To find a crystal with a refractive index of 1.593, within 0.020, among 14 crystals that contain fluorine, we calculate the refractive index of the candidates one by one, with PBE in VASP 6.6.1. Earlier calculations give the minimum direct gap of each candidate, as listed below.

<table>
<tr><th>candidate</th><th>structure</th><th>minimum direct gap (eV)</th></tr>
<tr><td>Ag2PtF6</td><td>P-3m1</td><td>2.09</td></tr>
<tr><td>RbAlF4</td><td>P4/mbm</td><td>7.01</td></tr>
<tr><td>CsRbClF</td><td>P4mm</td><td>4.82</td></tr>
<tr><td>RbKZn2F6</td><td>Fm-3m</td><td>3.65</td></tr>
<tr><td>Li2ZrF6</td><td>P-31m</td><td>6.79</td></tr>
<tr><td>CaPtF6</td><td>R-3</td><td>2.51</td></tr>
<tr><td>ZnF2</td><td>Pbcn</td><td>3.53</td></tr>
<tr><td>MgF2</td><td>P4_2/mnm</td><td>6.85</td></tr>
<tr><td>RbBF4</td><td>P4/mbm</td><td>6.01</td></tr>
<tr><td>BaZnNF</td><td>P4/nmm</td><td>1.55</td></tr>
<tr><td>LiAgF2</td><td>Pmn2_1</td><td>1.66</td></tr>
<tr><td>ZnF2</td><td>rutile</td><td>3.46</td></tr>
<tr><td>KAgSiF6</td><td>F-43m</td><td>3.26</td></tr>
<tr><td>NaScF4</td><td>R-3m</td><td>6.12</td></tr>
</table>

We are guided by earlier results for crystals that contain fluorine, in which those with a larger minimum direct gap mostly show a lower refractive index. The first candidate is RbBF4, and its refractive index comes out as 1.522. Too low. The next candidate, CsRbClF, has a smaller minimum direct gap of 4.82 eV and gives 1.476. The result for CsRbClF moved away from the target, against the rule of thumb, so the minimum direct gap is not all that counts. We continue with the search. Since the value is too low, we pick a candidate with a smaller minimum direct gap. That is ZnF2 (Pbcn), at 3.53 eV, which yields 1.600. The search is complete after three runs, since this crystal meets the requirement.